## Search among crystals that contain selenium for a crystal with a prescribed volume per atom

The question addressed was which of 11 crystals that contain selenium attains a volume per atom of 21.880 Å³, within 0.300 Å³. The volume per atom was calculated successively for single candidates, using PBEsol with VASP.

For all candidates, the mean atomic mass was known beforehand. The values are given below.

| candidate | structure | mean atomic mass (u) |
|---|---|---|
| Mg2SeS | P4/nmm | 39.91 |
| Zn2Pb3Se2S3 | Cm | 100.65 |
| Cd3Se2S | Cm | 87.87 |
| Zn2CdSeS2 | P3m1 | 64.38 |
| Sc2GaInSe6 | P-6m2 | 74.83 |
| Zn3Hg3Te5Se | P31m | 126.24 |
| PdSe | wurtzite | 92.70 |
| MgZn3Se2S2 | Fmm2 | 55.31 |
| Mg2Hg3Se5 | Imm2 | 104.52 |
| Na2In2SeS3 | Cm | 56.35 |
| MgHgSe2 | P-6m2 | 95.71 |

The selection is guided by earlier results for crystals that contain selenium, in which a higher mean atomic mass mostly went with a larger volume per atom.

The first candidate was Zn3Hg3Te5Se, for which a volume per atom of 30.190 Å³ was obtained.

The value exceeds the target. Accordingly, Zn2CdSeS2, whose mean atomic mass is lower at 64.38 u, was calculated next and yielded 22.069 Å³.

This crystal is therefore the one that was sought, and the search is ended.